### Selecting from films that contain germanium by target work function

This brief searches 15 films that contain germanium for a work function of 4.707 eV within 0.020 eV. Candidates are calculated one by one with PBEsol in GPAW.

Below is the mean nearest-neighbour distance of each candidate, taken from earlier calculations.

```
candidate      crystal structure                    film  mean nearest-neighbour distance (Å)
Ta3SiGe5(001)                 C2                  20.1 Å                                2.617
NiPtGe2(010)              P2_1/m                   5.4 Å                                2.358
Ge5C(11-20)                 P3m1                   5.7 Å                                2.209
W2Si3Ge(010)                Cmmm                  11.9 Å                                2.572
GeSb(001)              rock salt                   8.6 Å                                2.795
Ni2Ge(010)                  Pnma                   3.8 Å                                2.393
TaWSi3Ge(010)               Amm2                   6.9 Å                                2.574
Si4GeC(100)                 Imm2                   5.4 Å                                2.128
TiNiGe2(100)              Pmn2_1                   7.7 Å                                2.453
MoSiGe(010)                 Fdd2                   4.4 Å                                2.518
Ru2SiGe(001)                P2_1                  14.3 Å                                2.402
CuIrGe2(010)                Pnnm                   9.8 Å                                2.452
AlCoIrGe(110)                  –  8 Å, Ge at the surface                                2.499
CaSiGe(11-20)                R3m                   7.8 Å                                2.591
GeSiC2(11-20)                R3m                   7.9 Å                                1.702
```

In films that contain germanium, as earlier results show, a smaller work function mostly accompanies a larger mean nearest-neighbour distance. The search uses this as a guide. The search starts with W2Si3Ge(010), which gives 4.456 eV. As the value is below the target, Ru2SiGe(001) is chosen next for its smaller mean nearest-neighbour distance of 2.402 Å. It yields 4.627 eV. A straight line through the last two results puts the target at a mean nearest-neighbour distance of about 2.322 Å. Of those left, NiPtGe2(010) comes nearest (2.358 Å) and gives 4.717 eV. That matches the target of 4.707 eV within the tolerance, so this is the crystal looked for, found after three runs.